# Matching a prescribed basal-plane phonon-limited resistivity at 300 K within a set of crystals of space group P-3m1

Using the unnamed code with PBEsol, I determine which of 11 crystals of space group P-3m1 has a basal-plane phonon-limited resistivity at 300 K of 8.9 μΩ cm, to within 0.5 μΩ cm, by calculating one candidate after another. Known values of the Drude plasma energy, from earlier calculations, for each candidate:

```
candidate  Drude plasma energy (eV)
Zr2HfCN2                        6.8
Ti3C2N                          5.1
TiTaN2                          5.0
TaMo2                           7.7
Zr3C2N                          5.2
Hf3C2N                          5.5
HfNb2C3                         5.4
Ti2NbC3                         5.0
Ru3Si2                          6.3
Zr2PC                           3.7
AgPdSn2                         7.0
```

Guide for the search: among crystals of space group P-3m1, earlier results show that a higher Drude plasma energy mostly comes with a lower basal-plane phonon-limited resistivity at 300 K.

For the first candidate, Ti3C2N, the result is 10.8 μΩ cm. The value is above the target. I move to Zr3C2N, whose Drude plasma energy is higher (5.2 eV), and obtain 10.3 μΩ cm. Since the result exceeds the target, I choose HfNb2C3, with a higher Drude plasma energy of 5.4 eV. It yields 21.4 μΩ cm. The result for HfNb2C3 went against the expected direction, so the Drude plasma energy is not all that matters. I carry on with the search. With the result above the target, I go to a higher Drude plasma energy and calculate Hf3C2N (5.5 eV). It gives 8.6 μΩ cm. That matches the target of 8.9 μΩ cm within the tolerance, and I stop after four runs.